The lattice parameter a of Si2Ge (Imma) should come to 3.90 Å, within 0.01 Å. Runs with PET-OMat-S in UPET search for the pressure that gives it. Calculations can be done at 0, 1.5, 3, 4.5 and 6 GPa and at no other settings.

The first run, at 0 GPa, gives 3.93 Å.
The current result is too high. This points to 3 GPa, because pressure usually shortens the lattice parameters, and the run at 3 GPa gives 3.88 Å.
From the last two runs, a straight line points to about 1.8 GPa. Running at the nearest setting, 1.5 GPa, gives 3.90 Å.
With this result inside the tolerance, the search is complete.